# Bulk modulus of NbCoGe (half-Heusler) as a function of share of Ge replaced by Si

The runs below seek the share of Ge replaced by Si at which NbCoGe (half-Heusler) has a bulk modulus of 205.5 GPa, within 0.6 GPa. All of them were carried out with HSE06 in VASP. Because runs are possible only at 0, 25, 50, 75 and 100 %, any setting outside this list lies beyond what the data set can address.

Starting at 75 %, the value obtained is 215.9 GPa.

Being too high, this first value calls for a second run to find the direction. At 100 % the result is 216.7 GPa.

The last step went the wrong way, so the next run is made on the other side, at 50 %, and gives 212.4 GPa.

The last step went in the right direction but not far enough, so the next run is made further on, at 25 %, and gives 209.7 GPa.

Moving in the same direction as before, since the previous step fell short, the next run at 0 % yields 205.7 GPa.

The result falls within the tolerance around the target 205.5 GPa, which ended the search after five runs.